At which biaxial strain in the (001) plane does SiGeSn2O8 (Imm2) have a mean nearest-neighbour distance of 1.859 Å, within 0.001 Å? The calculations below, done with PBE in VASP 6.6.1, answer this. The setup allows runs at -3.6, -2.4, -1.2 and 0 % and at no other settings.

I started at 0 %, which gives 1.876 Å.

The value so far is too high. Since stretching a crystal usually moves its atoms apart, the next run was −2.4 %, which gave 1.868 Å.

The value moved toward the target but did not reach it. At −3.6 %, further along, it is 1.860 Å.

That is close enough to 1.859 Å, so no further runs are needed.